We sought the biaxial strain in the (0001) plane at which the volume per atom of Mo2Se3S (P3m1) reaches 18.63 Å³, within 0.05 Å³, using PBE+D3(BJ) calculations in VASP. Runs can be carried out only at -1.5, -0.75, 0, +0.75 and +1.5 %, with no intermediate settings.

At +1.5 %, the initial run returns 19.55 Å³. It is known that stretching a crystal usually gives it more volume. As the value reached so far is too high, the search moves to the side this points to, where +0.75 % gives 19.32 Å³. The linear estimate based on the last two runs is about −1.50 %, and the closest setting that can be used, −1.5 %, gives 18.63 Å³. The value is within the tolerance, which ends the search.